### Target ionisation energy among films with (11-20) faces

This record asks which of 12 films with (11-20) faces has an ionisation energy of 4.508 eV, to within 0.040 eV. The ionisation energy is calculated for one candidate at a time with PBE in VASP.

Values of mean nearest-neighbour distance from earlier calculations are listed for every candidate below.

\begin{tabular}{lrrr}
\hline
candidate & crystal structure & film & mean nearest-neighbour distance (Å) \\
\hline
Ga2In3Sb2As3(11-20) & R3m & 8.8 Å & 2.612 \\
AlInSbAs(11-20) & R3m & 8.7 Å & 2.599 \\
MgPbSeS(11-20) & R3m & 4.0 Å & 2.543 \\
Al2Ga2InSb5(11-20) & R3m & 4.5 Å & 2.667 \\
GaInAsN(11-20) & P3m1 & 7.6 Å & 2.097 \\
AlInSbP(11-20) & P3m1 & 6.4 Å & 2.516 \\
ZnSiP2(11-20) & P3m1 & 7.6 Å & 2.235 \\
CaZrCu2Sn2(11-20) & R3m & 4.5 Å & 2.639 \\
AlGa2AsP2(11-20) & P3m1 & 5.9 Å & 2.380 \\
Ca3Se2S(11-20) & P-6m2 & 6.1 Å & 2.769 \\
MgZrO3(11-20) & R3c & 10.7 Å & 2.017 \\
Al3GaSb3As(11-20) & R3m & 6.5 Å & 2.606 \\
\hline
\end{tabular}

For films with (11-20) faces, earlier results link a larger mean nearest-neighbour distance to a lower ionisation energy in most cases, so candidates were chosen with this in mind. Ga2In3Sb2As3(11-20) is calculated first and gives 4.777 eV. Too high. Moving to a larger mean nearest-neighbour distance, the search takes Al2Ga2InSb5(11-20), at 2.667 Å, which returns 4.955 eV. The result for Al2Ga2InSb5(11-20) moved away from the target, against the rule of thumb, so mean nearest-neighbour distance does not decide the matter on its own. The search continues. With the result too high, the next choice is Ca3Se2S(11-20), which has a larger mean nearest-neighbour distance (2.769 Å). The calculation gives 4.510 eV. The result lies within the tolerance, which makes this the crystal being looked for.